**The strain along [0001] under uniaxial stress at which FeNi2Pd (R3m) reaches a given mean nearest-neighbour distance**

The question here is what strain along [0001] under uniaxial stress brings the mean nearest-neighbour distance of FeNi2Pd (R3m) to 2.515 Å, within 0.001 Å. Runs with EAM in LAMMPS are used to find it. Within this data set, results can only be looked up at -3, -2, -1 and 0 %.

At 0 %, the first calculation gives 2.523 Å.

The current value is too high, and stretching a crystal usually moves its atoms apart. The search therefore moves to -1 %, which gives 2.515 Å.

The result is within the tolerance, so the search stops here.